The aim is to find, among 11 films with (11-20) faces, one with an electron affinity of 3.28 eV (tolerance 0.03 eV). Each candidate is calculated in turn with PBEsol+D3 in GPAW. Before these calculations, all crystal structures were relaxed with r2SCAN.

Known band gaps from earlier calculations, per candidate:

```
candidate        crystal structure    film  band gap (eV)
InAlSb2(11-20)                 R3m  11.2 Å           0.64
AlP(11-20)                wurtzite   9.7 Å           1.86
HgZnTe2(11-20)                 R3m  11.1 Å           0.89
GaInP2(11-20)                 P3m1   6.0 Å           1.10
ZnHgTeSe(11-20)                R3m   8.6 Å           1.13
MgSe(11-20)               wurtzite   4.2 Å           3.13
MgBeHgS3(11-20)               P3m1   7.7 Å           1.94
GaAgO2(11-20)                 R-3m   9.0 Å           0.69
GaInS3(11-20)                  R3c   6.4 Å           1.12
Al2InBP4(11-20)               P3m1   5.6 Å           0.32
Al2GaN3(11-20)               P-3m1   7.3 Å           0.26
```

Among films with (11-20) faces, a larger band gap has mostly gone with a smaller electron affinity in earlier results, so the search uses that.

The first run, for AlP(11-20), gives 3.92 eV.

Too high. Moving to a larger band gap, I ran MgSe(11-20) (band gap 3.13 eV) and got 3.27 eV.

This crystal meets the target within the tolerance. Total: two runs.